Which of the 8 crystals of space group Immm has a mean nearest-neighbour distance of 2.096 Å, to within 0.020 Å? The mean nearest-neighbour distance is calculated for one candidate at a time with PBEsol in Quantum ESPRESSO. For all candidates, the mean atomic mass is available in advance:

| candidate | mean atomic mass (u) |
|---|---|
| VPt2 | 147 |
| Ti3Nb2N5 | 40 |
| ZrHf4C5 | 87 |
| SiPb3O8 | 65 |
| Zr2Hf2TiN5 | 66 |
| PtRh2 | 134 |
| CaHf4Zn2SnO12 | 60 |
| Mg3Zn2Se5 | 60 |

Among crystals of space group Immm, a higher mean atomic mass has mostly gone with a larger mean nearest-neighbour distance in earlier results. The search uses this to decide which candidate to try.

1. For the first candidate, ZrHf4C5, the result is 2.306 Å.
2. Too high. The next choice is CaHf4Zn2SnO12, whose mean atomic mass of 60 u is lower, and it yields 2.091 Å.

This is the crystal the search was looking for, so it ends here.